Among 14 crystals that contain ruthenium, we look for a crystal whose formation energy equals 0.383 eV/atom within 0.050 eV/atom. Each candidate is calculated in turn with PBEsol in VASP.

The following table gives the mean atomic mass of each candidate, available before the search.

| candidate | mean atomic mass (u) |
|---|---|
| Ni2PtRuSi2Ge2 (Pm) | 76.9 |
| Sr3Zr2RuO9 (P-3m1) | 46.0 |
| Ti2CuRu (P4mm) | 65.1 |
| Co2Rh2Ru (I4/mmm) | 85.0 |
| Ni3RuSi2Ge2 (Pm) | 59.8 |
| NbRu2PbO6 (P4/mmm) | 59.8 |
| MnFeRuBiO6 (R3) | 51.7 |
| NiRhRu (I4mm) | 87.6 |
| Ti2RuMo (P2/m) | 73.2 |
| Hf2AlRu3 (P-3m1) | 114.5 |
| Co2NiRu2 (R3m) | 75.7 |
| CoRu (Pm) | 80.0 |
| Ti2RuC (P6_3/mmc) | 52.2 |
| Ag3Ru (Cmmm) | 106.2 |

Earlier results for crystals that contain ruthenium show that those with a higher mean atomic mass mostly have a higher formation energy, and this trend guides the choice among the candidates.

For NbRu2PbO6, the first candidate, we obtain a formation energy of −0.941 eV/atom. The value falls short of the target, and we choose NiRhRu, whose mean atomic mass is higher at 87.6 u. It gives 0.077 eV/atom. Since the result is too low, the next candidate has a higher mean atomic mass. For Ag3Ru (106.2 u), we obtain 0.365 eV/atom. This crystal therefore matches the target of 0.383 eV/atom, and the search stops after three runs.